We want to find the pressure at which the volume per atom of BN (P6_3/mmc) reaches 8.62 Å³, within 0.07 Å³. We answer this with calculations using PBE+D3(BJ) in the unnamed code. The runs are limited to 0, 0.3, 0.7, 1.5, 5 and 10 GPa.

We start at 0 GPa. The result is 9.00 Å³. The value so far is too high. We know that pressure lowers the volume per atom. So the next run used 1.5 GPa. It gave 8.61 Å³. So the target of 8.62 Å³ is met within the tolerance. It took two runs.